Task: find the share of Se replaced by S at which SnSe (rock salt) has a mean nearest-neighbour distance of 3.025 Å (tolerance 0.005 Å). Method: PET-OMat-S, in UPET 0.3.1. Restriction: the setting is limited to 0, 25, 50, 75 and 100 %.

First result, at 25 %, is 3.003 Å. The value is too low. One run does not give the direction, so a second run follows at 50 %: 2.976 Å. A straight line through the last two runs reaches the target at about 5 %. The nearest available setting is 0 %, which gives 3.028 Å. The target is 3.025 Å, and this result is within the tolerance. Total: three runs.